## Searching crystals of two elements for a given Young's modulus

Which of 9 crystals of two elements has a Young's modulus of 218.58 GPa, within 10.00 GPa? The Young's modulus is calculated with revPBE in VASP, one candidate at a time.

The table lists the volume per atom of each candidate, taken from earlier calculations.

\begin{tabular}{lrr}
\hline
candidate & structure & volume per atom (Å³) \\
\hline
ScN & rock salt & 11.72 \\
HfZn2 & cubic Laves & 16.91 \\
ZrN & rock salt & 12.27 \\
TaZn2 & cubic Laves & 15.25 \\
TiC & rock salt & 10.33 \\
TiN & rock salt & 9.75 \\
VC & rock salt & 9.12 \\
CoSi2 & fluorite & 12.96 \\
ZrC & rock salt & 13.21 \\
\hline
\end{tabular}

In earlier results for crystals of two elements, volume per atom and Young's modulus mostly move in opposite directions. A candidate with a larger volume per atom is therefore expected to have a lower Young's modulus.

For ZrC, the first candidate, the Young's modulus comes out as 381.08 GPa.

Since the value is too high, HfZn2 is tried next for its larger volume per atom of 16.91 Å³. It gives 141.61 GPa.

By a straight line through the two latest results, the target lies near a volume per atom of 15.72 Å³. TaZn2, at 15.25 Å³, is nearest and gives 222.86 GPa.

The result lies within the tolerance, so this is the crystal being sought.